We want to find, among 12 crystals of two elements, one with a shear modulus of 174 GPa give or take 7 GPa. Each candidate is calculated in turn using VASP 6.6.1 with r2SCAN.

Here is the volume per atom for each candidate, as found in earlier calculations.

| candidate | volume per atom (Å³) |
|---|---|
| CrSi2 (P6_422) | 11.59 |
| ZrW2 (cubic Laves) | 18.55 |
| CaIn3 (Cu3Au type) | 25.79 |
| TaSe4 (P4/mcc) | 22.92 |
| RbF (rock salt) | 22.38 |
| Ca2Si (antifluorite) | 30.69 |
| TaN (WC type) | 10.82 |
| VIr (P4/mmm) | 13.71 |
| SrI2 (fluorite) | 43.37 |
| HgS (rock salt) | 21.12 |
| FeF2 (rutile) | 11.99 |
| PtSe (P4_2/mmc) | 21.66 |

The search draws on a trend seen in earlier results for crystals of two elements: a larger volume per atom mostly comes with a lower shear modulus.

1. For ZrW2, the first candidate, we get 94 GPa.
2. The result is below the target. Next is TaN, whose volume per atom is smaller at 10.82 Å³, and it comes out at 256 GPa.
3. Drawing a straight line through the two latest results, we expect the target near a volume per atom of 14.73 Å³. The closest remaining candidate is VIr (13.71 Å³), which gives 127 GPa.
4. A straight line through the last two results puts the target at a volume per atom of about 12.66 Å³. Of the candidates left, FeF2 comes nearest with 11.99 Å³, and it gives 35 GPa.
5. The result for FeF2 moved away from the target, against the rule of thumb, so volume per atom is clearly not the only thing that matters. Since we fell short, the next choice is CrSi2, with a smaller volume per atom of 11.59 Å³. Its result is 177 GPa.

The result lies within the tolerance, which makes this crystal the answer.